This search covers 8 crystals that contain mercury. We seek a mean nearest-neighbour distance of 2.50 Å within 0.01 Å. Each candidate is calculated in turn with PET-OMat-S+D3(BJ) in UPET. We already know the mean atomic mass of all candidates. The table shows it.

```json
[
  {"candidate": "MgCd2HgTe2S2 (Cm)", "mean atomic mass (u)": 96.1},
  {"candidate": "Hg5Te4Se (I-4)", "mean atomic mass (u)": 159.2},
  {"candidate": "Zn2Hg2TeSe2S (P3m1)", "mean atomic mass (u)": 106.2},
  {"candidate": "HgSCl (P2_1/m)", "mean atomic mass (u)": 89.4},
  {"candidate": "Mg3HgSeS3 (Pm)", "mean atomic mass (u)": 56.1},
  {"candidate": "Hg3AsSe3SI (P6_3mc)", "mean atomic mass (u)": 119.2},
  {"candidate": "Zn2HgTe2Se (I-4m2)", "mean atomic mass (u)": 110.9},
  {"candidate": "Hg5Te4Se (Cm)", "mean atomic mass (u)": 159.2}
]
```

This trend holds for crystals that contain mercury in earlier results: a higher mean atomic mass mostly means a larger mean nearest-neighbour distance. It guides the next choice. The first candidate is Hg3AsSe3SI. Its mean nearest-neighbour distance comes out at 2.55 Å. Too high, so a crystal with a lower mean atomic mass is tried: Zn2Hg2TeSe2S, at 106.2 u, which gives 2.50 Å. The result for Zn2Hg2TeSe2S is 2.50 Å, within the tolerance. The search needed two runs.